Step by step: setting the minimum direct gap of VGaSb4O10 (Cm) with the biaxial strain in the (001) plane

At which biaxial strain in the (001) plane does the minimum direct gap of VGaSb4O10 (Cm) reach 2.00 eV? We allow a tolerance of 0.01 eV and find the answer with LDA calculations in CP2K 2026.2. These calculations did not relax the structures themselves. The structures had already been relaxed with PBE. We cannot choose any setting we like here. The only ones we can run are -2.4, -1.6, -0.8 and 0 %.

To start, we run the calculation at 0 %. It gives 2.19 eV.

A value that is too high at an extreme setting narrows the search a good deal: only the settings on one side are left. Following this, we move on to -1.6 %. The calculation gives 2.06 eV.

A linear estimate from the last two runs puts the target at about -2.34 %. The nearest setting we can use is -2.4 %, which gives 2.00 eV.

That result lies within the tolerance, and we can stop here. The search took three runs.

It helps to see all the runs side by side, so they are summarized below in the order in which they were done.

```
strain (%)  minimum direct gap (eV)
0                              2.19
-1.6                           2.06
-2.4                           2.00
```